Which of the crystals of space group P4/mmm has the wanted transverse speed of sound

Calculations with PBE in VASP, done one candidate at a time, were used to find which of 12 crystals of space group P4/mmm has a transverse speed of sound of 1.1 km/s, within 0.1 km/s. The table lists the mean nearest-neighbour distance for each candidate, from previous calculations.

| candidate | mean nearest-neighbour distance (Å) |
|---|---|
| HfTiC2 | 2.25 |
| TaMoC2 | 2.21 |
| Ba2Sn3PbO9 | 2.25 |
| YPbPSe | 2.96 |
| Cs2IBr | 3.90 |
| SnPbTe2 | 3.24 |
| CuAgCl2 | 2.70 |
| Y2PN | 2.66 |
| Ga2Co | 2.50 |
| InBiN2 | 2.47 |
| NiRuSi2 | 2.48 |
| TaCo2Ru | 2.64 |

The choice is guided by earlier results for crystals of space group P4/mmm, where a larger mean nearest-neighbour distance mostly came with a lower transverse speed of sound. The calculated transverse speed of sound of SnPbTe2, the first candidate, is 1.9 km/s. The result is too high. Cs2IBr, whose mean nearest-neighbour distance is 3.90 Å and so larger, gives 1.2 km/s. This crystal meets the target within the tolerance. Total: two runs.